Using tblite 0.8.0 with GFN1-xTB, we determine the share of As replaced by N at which the mean nearest-neighbour distance of BAs (zinc blende) comes to 1.5612 Å, allowing a tolerance of 0.0200 Å. Runs are limited to 0, 25, 50, 75 and 100 %, and no intermediate settings are available.

The first run, at 0 %, gives 2.0393 Å. A value that is too high at the outermost setting leaves only one direction for the search. The next run therefore used 50 %, and the value obtained was 1.7892 Å. The last two results define a straight line that meets the target at about 96 %. At 100 %, the nearest setting available, the value is 1.5640 Å. The target value is thus reached within the tolerance, and the search ends at this point.

The table below gives the complete set of runs described here, in chronological order.

| share replaced (%) | mean nearest-neighbour distance (Å) |
|---|---|
| 0 | 2.0393 |
| 50 | 1.7892 |
| 100 | 1.5640 |